In this search, the setting that changes is the thickness of a hydrogen-capped film with (110) faces, and the goal is an ionisation energy of 4.378 eV for Sn (diamond), within 0.020 eV. All runs use PBEsol+D3(BJ) in GPAW. The atomic positions and cell shapes come from an earlier relaxation with PBE, a different method from the one used for the values themselves. It helps to keep in mind that the calculations cover just 4.7, 7, 9.4 and 11.7 Å, and nothing beyond these settings.

We begin at 7 Å, which gives 4.564 eV. Since the result lies above the target and one run says nothing about the trend, a second run follows at 4.7 Å. The result is 4.824 eV. The wrong direction, as it turned out. A run at 11.7 Å, on the other side, yields 4.373 eV. This result is within the tolerance, which brings the search to an end.